So we have 10 crystals of space group Cm that contain arsenic to pick from. Target band gap: 1.4 eV, tolerance 0.1 eV. Calculations are mBJ in VASP 6.6.1, one crystal at a time. Before these runs, the structures had already been relaxed, using PBEsol.

We don't have to calculate the mean atomic mass. It's already known for every candidate:

| candidate | mean atomic mass (u) |
|---|---|
| TaNbAsP | 94.94 |
| Al3In3Sb4As2 | 88.52 |
| Al3In3As2P4 | 58.26 |
| AlIn3As4 | 83.89 |
| K3Na3Au6As4 | 104.24 |
| AlGa4InAs6 | 72.52 |
| In6SbAsP4 | 84.12 |
| AlIn2As3 | 80.23 |
| Al3In3SbAs2P3 | 65.83 |
| AlGa3In2As6 | 76.28 |

Here is a useful trend. Among crystals of space group Cm that contain arsenic, when the mean atomic mass is higher, the band gap is mostly smaller. Earlier results show this. We follow it.

We start with AlGa3In2As6. Its band gap comes out at 1.2 eV. Below target. Next is AlGa4InAs6, whose mean atomic mass is lower, at 72.52 u. We get 1.4 eV. So this is the crystal we were looking for.